## Search for a target estimated Vickers hardness among crystals with the zinc-blende structure

The estimated Vickers hardness of 9 crystals with the zinc-blende structure is calculated one candidate at a time, with PW91 in GPAW, until one comes within 0.1 GPa of 4.4 GPa. Earlier calculations give the following values of mean nearest-neighbour distance for the candidates.

| candidate | mean nearest-neighbour distance (Å) |
|---|---|
| InN | 2.1799 |
| InP | 2.5734 |
| AlSb | 2.6890 |
| InSb | 2.8590 |
| BAs | 2.0845 |
| GaSb | 2.6855 |
| AlAs | 2.4805 |
| GaP | 2.3981 |
| AlP | 2.3843 |

In selecting candidates, use was made of the observation that crystals with the zinc-blende structure with a larger mean nearest-neighbour distance mostly have a lower estimated Vickers hardness, according to earlier results.

1. The first calculation, for InN, yields an estimated Vickers hardness of 8.0 GPa.
2. To lower the result, a candidate with a larger mean nearest-neighbour distance is selected: GaP (2.3981 Å), giving 7.5 GPa.
3. The result lies above the target, so InP, whose mean nearest-neighbour distance is larger at 2.5734 Å, is calculated next. It yields 4.8 GPa.
4. A linear estimate based on the two most recent results suggests a mean nearest-neighbour distance near 2.5994 Å. Calculated next is GaSb, the nearest remaining at 2.6855 Å, giving 4.4 GPa.

Its value lies within the tolerance, and it is thus the crystal sought.